Which of 10 films with (100) faces that contain silicon has a work function of 4.08 eV, within 0.04 eV? We calculate the work function for one candidate at a time with r2SCAN+rVV10 in the unnamed code.

Earlier calculations provide the mean nearest-neighbour distance for all candidates, as listed here.

```
candidate	crystal structure	film	mean nearest-neighbour distance (Å)
Hf2TaSi2(100)	P4/mbm	16.9 Å	2.5689
TiSi(100)	Pnma	9.8 Å	2.4480
ThCoSi3(100)	I4mm	6.2 Å	2.3923
CoNi2Si6(100)	Immm	5.7 Å	2.2915
CoAuSi2(100)	Pmn2_1	5.2 Å	2.2578
ZrNi2Si2(100)	I4/mmm	5.6 Å	2.3269
Si2Pb3C(100)	I-4m2	6.2 Å	2.4050
NiPdSi2(100)	Pmn2_1	10.1 Å	2.2939
NiSi(100)	Pmmn	13.3 Å	2.2980
CeCo2Si2(100)	I4/mmm	5.8 Å	2.3673
```

The search relies on a rule for films with (100) faces that contain silicon. From earlier results, those with a larger mean nearest-neighbour distance mostly show a smaller work function.

The search begins with ThCoSi3(100), which gives 3.99 eV. Too low. We pick a candidate with a smaller mean nearest-neighbour distance, CeCo2Si2(100) (2.3673 Å). The result is 4.08 eV. This is the crystal the search looked for.